## Determination of the biaxial strain in the (001) plane at which Zn2Cd3Hg3Se8 (Cmm2) attains a prescribed volume per atom

The biaxial strain in the (001) plane at which the volume per atom of Zn2Cd3Hg3Se8 (Cmm2) attains 26.775 Å³, to within 0.030 Å³, is to be determined. For this purpose, calculations are carried out with Stillinger-Weber using LAMMPS. The settings open to calculation are restricted to 0, +0.8, +1.6 and +2.4 %.

The first run, at 0 %, gives 26.565 Å³. The value obtained so far is too low. Since stretching a crystal usually gives it more volume, the next run is made at +1.6 %, which gives 26.973 Å³. From a straight line through the two most recent results, the target is expected at about +0.82 %. At +0.8 %, the closest setting available, 26.770 Å³ is obtained. The deviation from the target of 26.775 Å³ is within the tolerance, so the search stops here, after three runs in all.